Density of RhIrO4 (Cmmm) and the biaxial strain in the (100) plane required for a given value

At what biaxial strain in the (100) plane does the density of RhIrO4 (Cmmm) reach 9.05 g/cm³, within 0.03 g/cm³? Calculations with PW91 in SIESTA 5.4.2 are used to answer this. The settings open to calculation are restricted to -2, -1, 0, +1 and +2 %.

A first run at 0 % gives 9.21 g/cm³.

Given that stretching a crystal usually lowers its density, a value that is too high points towards +1 %. The run at that setting gives 9.07 g/cm³.

This falls within the tolerance of the target, so the search ends.